It was to be found at which biaxial strain in the (001) plane the volume per atom of Ca2TiSiO6 (Fm-3m) comes to 10.64 Å³, within 0.03 Å³. For this, calculations were run with r2SCAN in VASP 6.6.1. Calculations are restricted to the settings 0, +1.5, +3 and +4.5 %, and no others can be run.

A first run was made at 0 % and gave 10.23 Å³. The run so far gave a value that is too low, and stretching a crystal usually gives it more volume. This points towards +3 %, which was run next and gave 10.64 Å³. This agrees with the target of 10.64 Å³ within the tolerance. In total, two runs were made.